Question: at which biaxial strain in the (0001) plane does the minimum direct gap of Zr3Ti2Pb5O15 (R3m) reach 2.68 eV, within 0.01 eV? Calculations with PBE in VASP 6.6.1 answer it. Runs are possible only at -2.4, -1.2, 0, +1.2 and +2.4 %.

The first run, at 0 %, gives 2.72 eV. This exceeds the target, but one result cannot say which way to move. A second run at -2.4 % gives 2.77 eV.

The linear estimate from the last two runs is about +1.9 %. We run at +2.4 %, the closest available setting, and get 2.63 eV. A straight line through the last two runs reaches the target near +0.7 %. The nearest available setting is +1.2 %, which gives 2.68 eV. With this result inside the tolerance, the search ends. It takes four runs in all.

In order of execution, the runs are as follows.

```
strain (%)  minimum direct gap (eV)
0                              2.72
-2.4                           2.77
2.4                            2.63
1.2                            2.68
```